For ZrNiSn (half-Heusler), we look for the share of Ni replaced by Pd that gives a density of 7.963 g/cm³ (within 0.020 g/cm³). Calculations with PET-OMat-S in UPET will tell us. The answer must come from the settings we can actually run. Those are 0, 25, 50, 75 and 100 %, and only those.

We begin with a run at 0 %. It returns 7.720 g/cm³. The first run sat at the edge of the available settings. Its result was too low, so every remaining candidate lies on one side. We try 50 % and get 7.879 g/cm³. Fit a straight line to the last two points. The target falls at roughly 76 %. So we run at 75 %, the nearest setting. We get 7.964 g/cm³. The result lies within the tolerance. The search is over after three runs.